### Finding the pressure at which TiIr (CsCl type) reaches a target reflectance at 589 nm

Calculations with v2-sregTM in VASP are used to determine the pressure at which the reflectance at 589 nm of TiIr (CsCl type) equals 43.72 %, within a tolerance of 0.06 %. The calculations use structures that had previously been relaxed with r2SCAN. Only the settings 0, 4, 8 and 12 GPa can be used in the calculations.

We begin at 0 GPa and obtain 44.76 %.

An initial value above the target, obtained at the limit of the range, left settings on only one side to try. Next was 8 GPa: 43.75 %. With this value the target of 43.72 % is met within the tolerance, and the search is finished.